The question is at which pressure the longitudinal speed of sound of ScAl3 (Cu3Au type) reaches 9.1 km/s, within 0.1 km/s. I answered it with PBEsol calculations in VASP. The setup allows runs at 0, 5, 10, 15 and 20 GPa and at no other settings.

Run one, at 0 GPa: 7.8 km/s. With the first run at the limit of the range giving a value that was too low, every remaining setting lies on one side of it. Next in line was 5 GPa, which gave 8.3 km/s. The last two runs give a linear estimate of about 13.0 GPa. The next run is at 15 GPa, the nearest setting, and gives 9.1 km/s. At 15 GPa the result, 9.1 km/s, meets the target of 9.1 km/s. That took three runs.